The question addressed here is what share of Ru replaced by Os gives Ru4GeSn3 (R3) a Debye temperature of 294.21 K, allowing a deviation of 2.00 K. It is answered by calculations with MACE-MPA-0 in MACE. Results can be obtained at 25, 50, 75 and 100 %, but not at intermediate or further settings.

At 75 %, the initial calculation yields 305.67 K.

A second run at 50 % is needed to find the direction, since the value so far is too high. It returns 319.36 K.

A straight line through the last two runs reaches the target at about 96 %. The nearest available setting, 100 %, gives 295.18 K.

This agrees with the target of 294.21 K within the tolerance, and the search ends after three runs.

All of the runs discussed so far are collected in the table below, in chronological order.

```
share replaced (%)  elastic Debye temperature (K)
75                                         305.67
50                                         319.36
100                                        295.18
```